The aim is to find the pressure that brings the mean nearest-neighbour distance of GaIn3Te2S2 (F222) to 2.8327 Å, within 0.0040 Å. We answer this with MACE-MPA-0 in MACE. The available settings are limited to 0, 1.5, 3, 4.5 and 6 GPa.

At 4.5 GPa, the first calculation yields 2.7727 Å. The current value is too low. Since pressure usually brings the atoms closer together, the next run uses 1.5 GPa and gives 2.8091 Å. A straight line through the last two runs reaches the target at about -0.4 GPa. The nearest available setting is 0 GPa, which gives 2.8305 Å. The search therefore ends after three runs, since the result falls within the tolerance.